I want to know at what thickness of a film with (001) faces the net spin moment per atom of MnAu2 (I4/mmm) comes to 1.372 μB, within 0.004 μB, and I determine this from PBEsol calculations run in Quantum ESPRESSO. Only the following settings can be run: 4.3, 8.6, 12.9 and 17.2 Å.

A first calculation at 8.6 Å yields 1.462 μB.
The result lies above the target. To see which way the value moves, I made a second run at 12.9 Å. It comes out at 1.382 μB.
Since the change went the right way but fell short, the next setting is 17.2 Å, further along. Result: 1.372 μB.
This is close enough to the target of 1.372 μB, and the search ends after three runs.